Which of 8 crystals that contain barium has a band gap of 5.09 eV, within 0.20 eV? We calculated the band gap with MS2 in GPAW, one candidate at a time. Structural relaxation had been carried out beforehand using PBEsol.

The mean atomic mass of each candidate is already known and is listed below.

| candidate | structure | mean atomic mass (u) |
|---|---|---|
| Ba2TiSnO6 | Fm-3m | 53.7 |
| Ba2AlSbO6 | Fm-3m | 51.9 |
| BaSO3 | Pnma | 43.5 |
| BaPbS2O6 | P2_1/m | 50.5 |
| BaSrBi6 | P4/mmm | 184.9 |
| BaZr2PbO6 | P4/mmm | 62.3 |
| BaFe2SbP | I4mm | 80.4 |
| CsBaI3 | cubic perovskite | 130.2 |

Earlier results for crystals that contain barium show that those with a higher mean atomic mass mostly have a smaller band gap. This trend was used to guide the choice among the candidates. For BaZr2PbO6, the first candidate, the calculation yields 3.46 eV. Since the result is too low, BaSO3, whose mean atomic mass is lower at 43.5 u, was calculated next, giving 5.01 eV. The result lies within the tolerance, and this crystal is therefore the one sought.